## Selecting by estimated Vickers hardness among crystals of three elements

In this section I look among 11 crystals of three elements for one whose estimated Vickers hardness is 4.49 GPa, to within 0.30 GPa. Each candidate was calculated in turn with PBEsol, using Quantum ESPRESSO. The table below gives the bulk modulus for each candidate, as obtained in earlier calculations.

| candidate | structure | bulk modulus (GPa) |
|---|---|---|
| Al2SbP | P-4m2 | 67.55 |
| Al2GaP3 | P3m1 | 85.53 |
| GaIn3P4 | P-43m | 71.41 |
| AlIn3As4 | P-43m | 60.01 |
| InAlN2 | P-4m2 | 166.75 |
| InSiP | R3m | 72.11 |
| In7As6P | R3m | 57.37 |
| AlB2P3 | Imm2 | 131.08 |
| InAlN2 | P3m1 | 162.48 |
| GaIn3As4 | P-43m | 58.31 |
| GaIn3N4 | P-43m | 143.17 |

For crystals of three elements, previous results indicate that the estimated Vickers hardness is mostly higher when the bulk modulus is higher. This tells me which candidate to take next.

I began with Al2GaP3, for which the estimated Vickers hardness comes out as 7.27 GPa. Too high. The next choice is therefore In7As6P, with a lower bulk modulus of 57.37 GPa. Its result is 4.06 GPa. A linear estimate from the last two results places the target near a bulk modulus of 61.14 GPa. The closest remaining candidate is AlIn3As4 (60.01 GPa), which gives 4.41 GPa. The search is over: this is the crystal that meets the target of 4.49 GPa.